### Search over biaxial strain in the (100) plane for a given mean nearest-neighbour distance in NiAg11Sn3Sb (Pm)

This section looks for the biaxial strain in the (100) plane at which the mean nearest-neighbour distance of NiAg11Sn3Sb (Pm) is 2.85 Å, within 0.01 Å. All runs use MACE-MPA-0 in MACE 0.3.16. The accessible settings are limited to -3, -2, -1 and 0 %, and no intermediate values can be run.

Starting at 0 %, the result is 2.89 Å. At this stage the value is too high. Given that stretching a crystal usually moves its atoms apart, −1 % is the setting to try next, and it gives 2.87 Å. A straight line through the last two runs reaches the target at about −2.0 %. The nearest available setting is −2 %, which gives 2.85 Å. Here the result falls within the tolerance, which concludes the search.

All runs described above are listed below in the order in which they were made.

```
strain (%)  mean nearest-neighbour distance (Å)
0                                          2.89
−1                                         2.87
−2                                         2.85
```